### Searching crystals of three elements for a target minimum direct gap

Which of 15 crystals of three elements has a minimum direct gap of 0.355 eV, within 0.070 eV? We calculate the minimum direct gap with rev-vdW-DF2 in VASP 6.6.1, one candidate after another.

The mean atomic mass of each candidate is already known and appears in the following table.

<table>
<tr><th>candidate</th><th>structure</th><th>mean atomic mass (u)</th></tr>
<tr><td>AlB7As8</td><td>Pmm2</td><td>44</td></tr>
<tr><td>Al3B5P8</td><td>Pmm2</td><td>24</td></tr>
<tr><td>Ag2TeO3</td><td>Pma2</td><td>65</td></tr>
<tr><td>GeSnTe2</td><td>P2_1/m</td><td>112</td></tr>
<tr><td>GeSb2Te4</td><td>R-3m</td><td>118</td></tr>
<tr><td>Hf2TiS6</td><td>P-3m1</td><td>66</td></tr>
<tr><td>Zn5Ge3O8</td><td>Cm</td><td>42</td></tr>
<tr><td>WMo2Se6</td><td>P3m1</td><td>94</td></tr>
<tr><td>Mo2Te3Se</td><td>P-6m2</td><td>109</td></tr>
<tr><td>B2PN</td><td>Amm2</td><td>17</td></tr>
<tr><td>MgSn3O4</td><td>Pmm2</td><td>56</td></tr>
<tr><td>ScBN2</td><td>R3m</td><td>21</td></tr>
<tr><td>KAsO2</td><td>R-3m</td><td>37</td></tr>
<tr><td>Sc2Ge2O5</td><td>P-3m1</td><td>35</td></tr>
<tr><td>Si3GeS8</td><td>I-42m</td><td>34</td></tr>
</table>

Earlier results for crystals of three elements show that those with a higher mean atomic mass mostly have a smaller minimum direct gap. This guides the choice of candidates. Our first calculation, for GeSb2Te4, gives a minimum direct gap of 0.253 eV. To bring the result up, we take a crystal with a lower mean atomic mass, namely GeSnTe2 at 112 u. Its result is 0.316 eV. With this value within the tolerance, the search has found its crystal after two runs.